# Pressure as a control on the mean nearest-neighbour distance of Sc3InB (Pm-3m)

At which pressure does the mean nearest-neighbour distance of Sc3InB (Pm-3m) reach 2.46 Å, within 0.01 Å? I answer this question with calculations using CHGNet 0.3.0 in the chgnet package. Calculations are available only at the following settings: 0, 3, 6 and 12 GPa.

I started the search at 0 GPa, where the value comes out as 2.53 Å.

The search has so far produced a value that is too high. As pressure usually brings the atoms closer together, the setting to try next is 6 GPa. Its result is 2.47 Å.

This lies within the tolerance of the target, so I end the search here, after two runs.